The ionisation energy of films that contain antimony and a search for a set value

The task is to find which of 9 films that contain antimony has an ionisation energy of 4.92 eV, to within 0.02 eV. We work through the candidates one by one. The calculations use PBEsol in VASP 6.6.1.

Below is the mean nearest-neighbour distance of each candidate. These numbers are from earlier calculations.

| candidate | crystal structure | film | mean nearest-neighbour distance (Å) |
|---|---|---|---|
| SbTe(10-10) | P-3m1 | 5.0 Å | 2.81 |
| AlGaInSb3(100) | Imm2 | 8.9 Å | 2.68 |
| Al2Ga3Sb3As2(010) | Cm | 6.3 Å | 2.51 |
| Al5SbAs3P(010) | Cm | 4.1 Å | 2.39 |
| NaSbTe2(11-20) | R-3m | 8.7 Å | 2.90 |
| Sb4AsPS4(010) | Cm | 5.9 Å | 2.39 |
| Al6SbAsP4(010) | Cm | 17.9 Å | 2.39 |
| InBSbP(11-20) | P3m1 | 7.8 Å | 2.15 |
| Ga5SbAs4(010) | Cm | 6.1 Å | 2.46 |

I used a trend from earlier results for films that contain antimony. In these, a larger mean nearest-neighbour distance mostly comes with a lower ionisation energy. We start with Al5SbAs3P(010). The result is 5.62 eV. This is too high. So we pick a crystal with a larger mean nearest-neighbour distance: NaSbTe2(11-20), with 2.90 Å. It gives 4.59 eV. A straight line through the last two results puts the target at a mean nearest-neighbour distance of about 2.74 Å. Of the crystals left, AlGaInSb3(100) comes closest, at 2.68 Å. It gives 4.62 eV. The result is below the target. The next candidate should have a smaller mean nearest-neighbour distance. We choose Ga5SbAs4(010), at 2.46 Å. It gives 4.91 eV. That matches the target of 4.92 eV within the tolerance. The search ends with this crystal.